Which of 15 films that contain phosphorus has an ionisation energy of 7.0 eV, within 0.1 eV? The ionisation energy is calculated with PBEsol in VASP, one candidate at a time.

Earlier calculations give the mean nearest-neighbour distance of each candidate, listed below.

```
candidate,crystal structure,film,mean nearest-neighbour distance (Å)
GaInP2(11-20),R3m,10.0 Å,2.39
Ga3In2As3P2(010),Imm2,4.1 Å,2.40
AlIn2P3(010),Cc,3.5 Å,2.39
Al5AsP4(100),I-4,17.4 Å,2.36
GaInSbP(11-20),R3m,6.3 Å,2.50
GaIn2AsP2(010),Imm2,6.1 Å,2.45
Al2In3SbP4(010),Cm,8.2 Å,2.45
Ga2In2As3P(010),Cm,4.1 Å,2.41
Ga2InP3(110),Cmc2_1,11.6 Å,2.36
NiP2O6(11-20),P-31m,9.0 Å,1.68
AlInSbP(11-20),R3m,6.4 Å,2.47
NaPF6(001),Fm-3m,11.7 Å,1.70
Al5Sb3P2(11-20),–,"11 Å, P at the surface",2.48
BP(110),zinc blende,14.4 Å,1.94
AlInAsP(010),Pm,14.3 Å,2.43
```

The search draws on a trend seen earlier for films that contain phosphorus: a larger mean nearest-neighbour distance mostly comes with a lower ionisation energy. Candidate 1, GaInSbP(11-20), yields 4.9 eV. That is too low, so a crystal with a smaller mean nearest-neighbour distance comes next: BP(110), with a mean nearest-neighbour distance of 1.94 Å. It gives 5.5 eV. The result falls short of the target. Moving to a smaller mean nearest-neighbour distance, we take NiP2O6(11-20) (1.68 Å), which gives 7.0 eV. This is the crystal the search was looking for.